A target effective hole mass among crystals of three elements

There are 13 crystals of three elements to choose from. We look for one with an effective hole mass of 0.64 mₑ, within 0.06 mₑ, calculating one candidate at a time with PBEsol+D3 in SIESTA 5.4.2.

Previous calculations supply the band gap for all candidates. They are listed below.

```
candidate        band gap (eV)
In2HgSe4 (I-4)             0.5
AlInAs2 (R3m)              0.7
SnSeS (P3m1)               0.5
Ca2AsCl (R-3m)             1.3
ZnSnO3 (R32)               1.0
GaAlP2 (P3m1)              1.4
BaSrO4 (Cmmm)              2.4
K2HF (P4/mmm)              3.9
GaAgTe2 (I-42d)            0.4
MgCd2Te3 (P3m1)            1.3
MgGeN2 (R-3m)              2.2
SrCaS2 (P4/mmm)            2.2
ZnCd2Te3 (Pm)              0.9
```

For crystals of three elements, previous results link the two properties. A larger band gap usually comes with a larger effective hole mass. This guides the choice. A first calculation for Ca2AsCl gives an effective hole mass of 0.55 mₑ. The result falls short of the target. We therefore turn to GaAlP2, whose band gap of 1.4 eV is larger. Its value is 0.32 mₑ. With GaAlP2, the search moves away from the target. The band gap clearly does not account for everything. We proceed nonetheless. The next candidate, MgGeN2, has a larger band gap of 2.2 eV, since the last result was too low. It gives 0.66 mₑ. The tolerance is satisfied. The search ends with this crystal.